Using PBEsol in VASP, we look for the pressure that brings the lattice parameter c of Ta4CN3 (R-3m) to 30.4154 Å, within 0.0090 Å. The runs are restricted to 0, 2.5, 5 and 7.5 GPa. No other settings can be used.

The search begins with a run at 5 GPa, giving 30.3587 Å. The value so far is too low. Since pressure usually shortens the lattice parameters, the next run moves to 0 GPa, which gives 30.4784 Å.

Drawing a straight line through the last two results puts the target at roughly 2.6 GPa. We therefore run at 2.5 GPa, the closest setting available, and get 30.4183 Å. That is close enough to the target of 30.4154 Å, and the search stops after three runs.

Summary of runs, earliest first:

```
pressure (GPa)    c (Å)
5               30.3587
0               30.4784
2.5             30.4183
```